# Finding the strain along [0001] under uniaxial stress that gives InSb (wurtzite) a chosen mean nearest-neighbour distance

This section determines the strain along [0001] under uniaxial stress that brings the mean nearest-neighbour distance of InSb (wurtzite) to 2.833 Å within 0.001 Å. The calculations use MS-PBEl in VASP 6.6.1. Our calculations admit no settings other than -2.4, -1.2, 0, +1.2 and +2.4 %.

We begin at 0 % and obtain 2.845 Å. The value so far is too high. Since stretching a crystal usually moves its atoms apart, the next run moves to -1.2 %, which gives 2.841 Å. From a linear estimate through the last two points, the target lies at about -3.6 %. At -2.4 %, the closest available setting, the calculation gives 2.833 Å. With this value inside the tolerance, the search stops. It takes three runs in all.